Selection of crystals that contain gallium by density

Among 11 crystals that contain gallium, one is sought whose density lies within 0.2 g/cm³ of 5.4 g/cm³. Candidates are calculated one after the other, using PBE in SIESTA 5.4.2.

For all candidates, the mean atomic mass is known in advance. It is listed here.

| candidate | structure | mean atomic mass (u) |
|---|---|---|
| GaInN2 | Pmn2_1 | 53.14 |
| GaAlP2 | R3m | 39.66 |
| GaNi | CsCl type | 64.21 |
| Hf4ZnAl4Ga2Ag | P-1 | 94.55 |
| GaInSbP | Cm | 84.32 |
| SrGaAg2 | R-3m | 93.27 |
| Al6GaSb7 | I-4m2 | 77.42 |
| Sc5GaN6 | C2/m | 31.55 |
| Hf4ZnAl2Ga4Ag | P-1 | 101.67 |
| Li5GaTeN2 | P4/mmm | 28.89 |
| AlGaAsP3 | P3m1 | 44.09 |

The choice is guided by earlier results for crystals that contain gallium. In these, a higher mean atomic mass mostly comes with a higher density.

The first candidate is AlGaAsP3. Its density comes out at 3.2 g/cm³. The result is below the target. The next candidate should have a higher mean atomic mass. GaNi, at 64.21 u, gives 8.5 g/cm³. Linear estimate from the last two results: mean atomic mass of about 52.44 u. Nearest remaining candidate: GaInN2, at 53.14 u. Result: 6.3 g/cm³. This search ends with no crystal found. It used three runs. The wanted mean atomic mass is expected between 44.09 u and 53.14 u, based on the results and the search rule. The candidates not yet computed all fall outside that range. The best result is 6.3 g/cm³, obtained for GaInN2.